We search 17 crystals of four elements for a band gap of 1.643 eV, with a tolerance of 0.100 eV, calculating one candidate at a time with PW91 in GPAW.

Earlier calculations give the mean nearest-neighbour distance of each candidate, as listed in the table below.

```
candidate   structure  mean nearest-neighbour distance (Å)
SrTiAl2O6         R32                                 1.92
InAgAuSb         P3m1                                 2.85
Na2YTe2F         Cmmm                                 2.74
Ga5InAs3P3         Pm                                 2.43
AgPdSnSb         P3m1                                 2.78
Sr2TiSnO6       Fm-3m                                 2.15
Hg4TeSeS2        P3m1                                 2.65
TiTl2As2S6        P-3                                 2.47
Ba2LiAgF6       Fm-3m                                 2.20
Al2Ga4As5P         Cm                                 2.46
ScAlInN3         P3m1                                 2.19
Sr2P2CCl2        C2/m                                 2.38
HfTiSn2O6        Amm2                                 1.98
AuPdSnSb         P3m1                                 2.80
Y2ScAlO6       P4/mmm                                 2.04
FeNiPdPt         Pmmm                                 2.66
AlBPN            P3m1                                 1.78
```

To guide the choice, we rely on earlier results for crystals of four elements: where the mean nearest-neighbour distance is larger, the band gap is mostly smaller.

Our first candidate, InAgAuSb, gives 0.000 eV. The value lies below the target, and the next choice is therefore Ba2LiAgF6, with a smaller mean nearest-neighbour distance of 2.20 Å. Its result is 2.630 eV. A linear estimate from the last two results suggests a mean nearest-neighbour distance of about 2.44 Å. Among those left, Ga5InAs3P3 is nearest, with 2.43 Å. Its result is 0.466 eV. A straight line through the last two results puts the target at a mean nearest-neighbour distance of about 2.30 Å. Of the remaining candidates, Sr2P2CCl2 comes nearest (2.38 Å), and it gives 1.619 eV. This crystal meets the requirement, so no further candidates need to be checked.